The task is to identify which of 12 crystals that contain arsenic has a minimum direct gap of 5.4 eV, within 0.1 eV. The minimum direct gap is calculated for one candidate at a time with r2SCAN in VASP. The calculations were performed on structures that had been relaxed beforehand with PBE. The table below lists the known mean atomic mass for each candidate.

```
candidate     structure  mean atomic mass (u)
Al3Ga3As4P2          Cm                    54
BaCaYAsO6         F-43m                    44
GaAl3As4          P-43m                    56
In2AsPO8             C2                    39
Li2Pt4BiAsO8       P4mm                    75
Mg2AsF              R3m                    36
BAsO4               I-4                    25
PbSbAsO6           P312                    56
Ga4As3P           P-43m                    67
Li2TaAsO6            R3                    37
In6AsP5              R3                    77
Cs2BiAsO4            C2                    77
```

Within crystals that contain arsenic, earlier results show a smaller minimum direct gap for most of those with a higher mean atomic mass. This serves as a guide in choosing among the candidates.

1. The initial candidate is GaAl3As4, which gives 1.5 eV.
2. With the result too low, a candidate with a lower mean atomic mass is selected, namely BAsO4 at 25 u. It yields 5.4 eV.

This crystal matches the target of 5.4 eV within the tolerance. The search ends after two runs.